Task: which of 12 crystals that contain sulfur has a minimum direct gap of 2.9 eV, within 0.1 eV? We calculate the minimum direct gap with HSE06 in VASP, one candidate at a time. We did not relax the structures with the same method. The relaxation was done before, with PBEsol.

The table below lists the known mean atomic mass of each candidate.

```
candidate             mean atomic mass (u)
Cd3HgSe2S2 (P3m1)                       95
MgZn4SeS4 (R3m)                         49
Li3VTe3S (R3m)                          61
Ba3V4Pb3S16 (C2/m)                      67
In2CS (R3m)                             68
Zn5TeS4 (I-4m2)                         58
Mg2SeS (Pmmn)                           40
Hg3Pb3TeSe2S3 (P31m)                   134
NaInS2 (R-3m)                           50
RuSbS (P2_1/c)                          85
Ge3Te2S (Cm)                            84
ZrS2 (Pca2_1)                           52
```

For crystals that contain sulfur, earlier results show that a higher mean atomic mass mostly goes with a smaller minimum direct gap. We use this to pick the next candidate.

The search begins with RuSbS, which gives 1.9 eV. The result is too low, so we go to a lower mean atomic mass. The next candidate is Zn5TeS4 (mean atomic mass 58 u). We get 2.3 eV. This falls short. We try Mg2SeS, with a lower mean atomic mass of 40 u. It gives 2.9 eV. The search ends here, after three runs. This is the crystal we looked for.